Calculations with PBE in VASP were run to find the share of S replaced by Se that brings the lattice parameter a of Cd2HgS3 (P3m1) to 4.244 Å, within 0.010 Å. At present, runs can be set up at 0, 16.7, 66.7, 83.3 and 100 % only.

With the first setting, 0 %, the value is 4.212 Å. A value that is too low, from a first run at an extreme setting, leaves settings on one side only. Next in line was 66.7 %, which gave 4.337 Å. A straight line through the last two runs reaches the target at about 17 %. The nearest available setting is 16.7 %, which gives 4.243 Å. That is close enough to 4.244 Å, so the search stops after three runs.